**Fermi velocity of Cu2IN (I-4m2) as a function of pressure**

Target: Fermi velocity of Cu2IN (I-4m2) equal to 3.61 ×10⁵ m/s (tolerance 0.01 ×10⁵ m/s). Varied: pressure. Method: PBE, VASP 6.6.1. Input structures: relaxed with LDA. The data set contains runs at 0, 2, 4, 6 and 8 GPa and at no other settings.

At 0 GPa, the first calculation yields 3.46 ×10⁵ m/s. The search started at an end of the setting range. That run gave a value below the target, so the remaining candidates all lie on one side of it. 2 GPa is next and gives 3.50 ×10⁵ m/s. From the last two points, a straight line predicts the target at about 7.5 GPa. Running at 8 GPa, the nearest available value, gives 3.61 ×10⁵ m/s. The result matches 3.61 ×10⁵ m/s within the tolerance. The search ends after three runs.